Problem: among 10 crystals of space group P6_3/mmc, find one with a maximum atomic spin moment within 0.1 μB of 1.7 μB. Method: PBEsol, in SIESTA 5.4.2, calculating one candidate after another. Before these calculations, the structures were relaxed with a different method, PBE. For each candidate, the density of states near the Fermi level is available from earlier calculations, as listed here.

| candidate | DOS within 0.2 eV of the Fermi level (states/eV per atom) |
|---|---|
| Mn3Sn | 0.9 |
| CrHI | 0.2 |
| TiHI | 1.0 |
| VHI | 1.2 |
| CsCuCl3 | 0.9 |
| InCoNi | 1.3 |
| MnSi | 0.8 |
| Co2Pd | 1.2 |
| Mn3Ga | 1.6 |
| MnCoGe | 0.8 |

We can be guided by a trend seen before in crystals of space group P6_3/mmc: those with a higher density of states near the Fermi level mostly have a smaller maximum atomic spin moment. Starting with Mn3Ga, we find a maximum atomic spin moment of 1.2 μB. Too low. We therefore choose InCoNi, whose density of states near the Fermi level is lower (1.3 states/eV per atom), and find 0.8 μB. This goes against our rule of thumb: InCoNi lies further from the target. Clearly the density of states near the Fermi level does not decide everything, and the search goes on. Since the value is too low, we look for a lower density of states near the Fermi level. Mn3Sn, at 0.9 states/eV per atom, gives 1.8 μB. We have found the crystal we were looking for, which ends the search.